# Matching a target mean nearest-neighbour distance within a set of crystals that contain niobium

To find a crystal with a mean nearest-neighbour distance of 2.61 Å (tolerance 0.03 Å) among 10 crystals that contain niobium, we calculated candidates individually with OFR2 in VASP.

Each candidate's mean atomic mass, known in advance, appears in the table below.

```
candidate                  mean atomic mass (u)
Nb2CrMo3 (R-3m)                              88
Nb3Au2 (I4/mmm)                             135
NbMo2 (cubic Laves)                          95
Nb2Al3Pt (P6_3/mmc)                          77
Y2TaNbO8 (P2)                                48
BaNbO3 (cubic perovskite)                    56
NbCr2 (cubic Laves)                          66
NbGe2 (P6_222)                               79
Ba2NbAlO6 (Fm-3m)                            49
K2TaNbO6 (Imm2)                              45
```

The choice of the next candidate was based on earlier results for crystals that contain niobium, in which a higher mean atomic mass mostly accompanies a larger mean nearest-neighbour distance.

Starting with Nb3Au2, we obtain a mean nearest-neighbour distance of 2.83 Å. Being too high, the value calls for a lower mean atomic mass. For NbMo2, with 95 u, the result is 2.77 Å. Next, NbGe2 was chosen for its lower mean atomic mass of 79 u, since the previous value was too high. It yields 2.66 Å. From the last two results, a straight line meets the target at a mean atomic mass of roughly 72 u. Among those left, Nb2Al3Pt is nearest with 77 u, and its result is 2.61 Å. This crystal is therefore the one sought, and the search ended after four runs.